### A target formation energy among crystals that contain tantalum

Among 11 crystals that contain tantalum, the task is to find a crystal whose formation energy is 0.17 eV/atom to within 0.02 eV/atom. The formation energy is calculated with PET-OMAD-S, in UPET, candidate by candidate. For each candidate, the volume per atom from earlier calculations is as follows.

```
candidate,volume per atom (Å³)
ZrTaWC3 (P3m1),11.187
Ta6SnSb (Pm-3),18.046
TiTaMo2 (Imm2),15.912
TiTaSi2 (Cmmm),14.977
TaNbWC3 (I4mm),10.749
HfTaC2 (P4/mmm),11.500
TaNb3C4 (P-6m2),12.933
TaNb2C3 (I4/mmm),11.001
TaNbSiC (R3m),13.819
TiTaMo2 (P4/mmm),15.836
Ta2Nb2Bi3As (C2),21.093
```

Among crystals that contain tantalum, a larger volume per atom has mostly gone with a higher formation energy in earlier results. The choice follows this.

The search starts with TiTaMo2 (Imm2), which gives -0.16 eV/atom. As the value is below the target, Ta2Nb2Bi3As is chosen next for its larger volume per atom of 21.093 Å³. It yields 0.16 eV/atom. Close enough to 0.17 eV/atom, so this crystal is the one looked for.